Target: a pressure of -6.1 GPa for MoSi2 (Fddd), give or take 0.6 GPa. The setting to find is the isotropic strain. Calculations are done with PBE in the unnamed code. The available settings are -3.62, -1.92, +1.02 and +1.32 %. There are no runs at any other setting.

First run, at +1.32 %: -7.4 GPa. Current value: too low. The physics says that compressing the lattice raises the pressure, so the next setting is -1.92 %, and it yields 13.6 GPa. On a straight line through the last two results, the target sits at about +1.12 %. At +1.02 %, the nearest setting, we get -5.8 GPa. This lies within the tolerance of the target, and the search is done.